The question addressed here is at which pressure the density of GaBSbAs (R3m) comes to 6.438 g/cm³, allowing a deviation of 0.030 g/cm³. Calculations with PET-OMAD-S, run in UPET, are used to answer it. Calculations in this data set can be run only at 0, 2.5, 5 and 7.5 GPa, and no intermediate settings are available.

Starting at 0 GPa, the value obtained is 5.878 g/cm³. The result up to here was too low. Given that pressure raises the density, the appropriate next setting was 2.5 GPa, and it gave 6.096 g/cm³. A straight line through the last two runs reaches the target at about 6.4 GPa. The nearest available setting is 7.5 GPa, and the run there gives 6.457 g/cm³. The result falls within the tolerance around the target 6.438 g/cm³, which ended the search after three runs.